Using PBE in the unnamed code, we search for the strain along [100] under uniaxial stress at which the volume per atom of Mg2ZnCdSe4 (Pm) equals 26.873 Å³ within 0.020 Å³. The available runs cover -2, -1, 0, +1 and +2 %, and no other settings.

Our first run is at -2 %. The result is 26.537 Å³. So far the value is too low. Since stretching a crystal usually gives it more volume, the next run uses 0 %, which gives 26.753 Å³. Fitting a straight line through the last two runs gives about +1.1 % for the target. The next run is therefore at +1 %, the nearest available setting, and gives 26.865 Å³. That meets the target of 26.873 Å³ within the tolerance, and the search ends.